Finding the pressure that gives In2AsP (P-4m2) a target volume per atom

At which pressure does the volume per atom of In2AsP (P-4m2) reach 26.419 Å³, within 0.040 Å³? We answer this with PBEsol calculations in GPAW 26.7.0. The available settings are 0, 0.5, 1 and 2 GPa, and no others can be used for a run.

The first run, at 0 GPa, gives 26.618 Å³. The value so far is too high. Since pressure lowers the volume per atom, the next run uses 0.5 GPa, which gives 26.414 Å³. This matches the target of 26.419 Å³ within the tolerance, so the search stops after two runs.